For NiPt3 (Cu3Au type), we look for the shear strain between [110] and [001] at which the maximum zone-centre phonon frequency without LO shift comes to 194 cm⁻¹, allowing a deviation of 1 cm⁻¹. Each run uses MACE-MPA-0 in MACE. Calculations are available only at the following settings: 0, +2.25, +4.5 and +6.75 %.

At +2.25 %, the first result is 196 cm⁻¹. The value is too high, but one result does not show the direction. A second run at +4.5 % gives 201 cm⁻¹. That step went the wrong way, so the next run is at 0 %, on the other side. It gives 193 cm⁻¹. This is within the tolerance, so the search ends.